Finding the strain along [001] under uniaxial stress that gives KCr3O8 (C2/m) a chosen uniaxial stress

At which strain along [001] under uniaxial stress does the uniaxial stress of KCr3O8 (C2/m) come to -0.77 GPa? The tolerance is 0.07 GPa. To answer this, I ran PBEsol calculations in VASP 6.6.1. The set of possible settings is -2, -1, +1 and +2 %, and no others can be run.

The first calculation is at +2 %. The result is 0.68 GPa. So far the result is too high. Since more stretching needs more tensile stress, the next setting should be -1 %. The run with -1 % gives -0.37 GPa. A linear estimate from the last two runs puts the target near -2.1 %. The closest setting I can use is -2 %. The result there is -0.77 GPa. The search ends here. The setting -2 % gives -0.77 GPa, which meets the target.